## On the share of Ag replaced by Cu required for a given volume per atom of Ag (fcc)

For Ag (fcc), the share of Ag replaced by Cu is sought at which the volume per atom comes to 15.674 Å³, within 0.300 Å³. Each run is a calculation with EAM in LAMMPS 22 Jul 2025. The set of settings at which calculations were possible is limited to 0, 25, 62.5, 75 and 100 %.

The first calculation, at 100 %, gives 11.810 Å³. A value that is too low at an extreme setting leaves only one direction open. Accordingly, 75 % was examined next, and it gave 13.271 Å³. A straight line through the last two results reaches the target at about 34 %. The nearest available setting is 25 %, which gives 15.802 Å³. This value meets the target of 15.674 Å³ within the tolerance, so no further runs are required.